The question is which of 15 crystals of space group Pmmm has a Young's modulus of 199.19 GPa, within 9.00 GPa. We calculate the Young's modulus one candidate at a time with PET-OMat-S in UPET. Earlier calculations give the following mean nearest-neighbour distance for each candidate.

```
candidate      mean nearest-neighbour distance (Å)
TiAlB4                                       1.951
MnPd2Ru                                      2.708
FePd2Pt                                      2.656
TiTa2NbO8                                    2.012
Sc2AlGaN4                                    2.166
Zr5TiN6                                      2.252
Mn3Co3Ni2N2                                  2.019
Co3RuSi8                                     2.348
HfV3O8                                       1.956
TiAlCoRh                                     2.576
MnFeCo2Ni2Pt2                                2.566
Ti4TaNb2Al9                                  2.828
CoNiPt2                                      2.648
GaNi2Cu2Ag3                                  2.612
CoNiCuPt                                     2.593
```

For crystals of space group Pmmm, earlier results point to a trend: as the mean nearest-neighbour distance goes up, the Young's modulus mostly goes down. So a larger mean nearest-neighbour distance suggests a lower Young's modulus, and we pick accordingly. We start with TiTa2NbO8. Its Young's modulus is 269.33 GPa. That is too high, so we move to a crystal with a larger mean nearest-neighbour distance: Zr5TiN6, at 2.252 Å. It gives 330.16 GPa. The result for Zr5TiN6 goes the opposite way from what the rule of thumb suggests. Clearly more than mean nearest-neighbour distance is at play here. We keep going. Since the value is too high, we try MnPd2Ru, which has a larger mean nearest-neighbour distance of 2.708 Å. Result: 175.37 GPa. Linear estimate from the last two results: a mean nearest-neighbour distance of about 2.638 Å. Among the candidates left, CoNiPt2 is closest (2.648 Å) and gives 242.02 GPa. From the last two runs, a linear estimate suggests a mean nearest-neighbour distance near 2.687 Å. FePd2Pt is closest among the rest at 2.656 Å, and it comes out at 192.89 GPa. The search is done, since this crystal is the match. Total: five runs.